### Screening films that contain zinc for a chosen electron affinity

Our task is to find, among 12 films that contain zinc, a crystal with an electron affinity of 3.03 eV, within 0.08 eV. Each candidate is calculated in turn with r2SCAN+D4, using the unnamed code.

The following table summarises the band gap for all candidates, as obtained in earlier calculations.

\begin{tabular}{lrrr}
\hline
candidate & crystal structure & film & band gap (eV) \\
\hline
ZnHgO2(11-20) & P3m1 & 6.8 Å & 1.5 \\
SrZnO2(010) & Pnma & 5.0 Å & 1.5 \\
MgZnO2(110) & P4/mmm & 17.0 Å & 2.0 \\
ZnHgSe2(100) & Pna2\_1 & 14.3 Å & 1.1 \\
Mg2Zn3Te5(010) & R3m & 4.4 Å & 3.2 \\
ZnCd3O4(010) & C2/m & 4.9 Å & 0.2 \\
ZnCdO2(110) & P4/mmm & 6.8 Å & 0.3 \\
Zn2Cd2SeS3(11-20) & R3m & 8.0 Å & 2.3 \\
ZnTe(110) & zinc blende & 8.7 Å & 2.4 \\
Zn2GaNO2(100) & Cmc2\_1 & 14.4 Å & 1.8 \\
ZnBe3TeSe2S(010) & Cm & 3.8 Å & 2.3 \\
Mg3ZnO4(110) & P4/mmm & 4.2 Å & 2.9 \\
\hline
\end{tabular}

For films that contain zinc, earlier results suggest that the band gap and the electron affinity tend to move in opposite directions: a larger band gap mostly comes with a smaller electron affinity. This helps us choose among the candidates.

1. The search opens with ZnBe3TeSe2S(010), whose calculated electron affinity is 3.49 eV.
2. This is too high, so a crystal with a larger band gap is chosen next: Mg3ZnO4(110), with a band gap of 2.9 eV. It gives 2.08 eV.
3. A linear estimate from the last two results places the target near a band gap of 2.5 eV. Among those left, ZnTe(110) comes closest with 2.4 eV, and the calculation gives 3.07 eV.

With this result inside the tolerance, we have found the crystal we were looking for.